A crystal with a defect formation energy of 2.7 eV (tolerance 0.1 eV) is sought among 9 point defects in crystals that contain nitrogen. Each candidate is calculated in turn, using PET-OMat-S in UPET 0.3.1. Earlier calculations give the outward shift of the neighbours of all candidates. They are collected in the following table.

```
candidate,crystal structure,defect,mean outward shift of neighbours (Å)
HfTiN2,Pmmn,"Ti vacancy, cell of 31 atoms",0.058
Ta5NbN6,Cm,"Ta vacancy (site 4 of 4), cell of 23 atoms",0.110
Zr3HfC3N,R3m,"Hf-on-Zr antisite (site 1 of 3), cell of 32 atoms",-0.015
AlGa3In2N6,P3m1,"N vacancy (site 1 of 6), cell of 47 atoms",-0.013
Ti5SnN6,C2/m,"Ti vacancy (site 3 of 3), cell of 23 atoms",0.122
HfTi4N5,C2/m,"N vacancy (next to 6 Ti), cell of 29 atoms",0.105
TaMoN2,P-3m1,"Ta-on-Mo antisite (site 1 of 2), cell of 32 atoms",0.000
TaWMo2N4,P-6m2,"N vacancy (next to 3 Mo and 3 Ta), cell of 31 atoms",-0.014
KMgScN2,P-4m2,"Mg vacancy, cell of 39 atoms",0.158
```

The selection was guided by earlier results for point defects in crystals that contain nitrogen, according to which those with a larger outward shift of the neighbours mostly have a higher defect formation energy. The search begins with the Hf-on-Zr antisite in Zr3HfC3N, which gives −0.2 eV. Below target, hence a candidate with a larger outward shift of the neighbours: the N vacancy in HfTi4N5 (outward shift of the neighbours 0.105 Å) gives 3.0 eV. To bring the value down, the Ti vacancy in HfTiN2 is calculated (outward shift of the neighbours 0.058 Å, smaller): 2.7 eV. With this result the search ends, since this crystal is the one being looked for.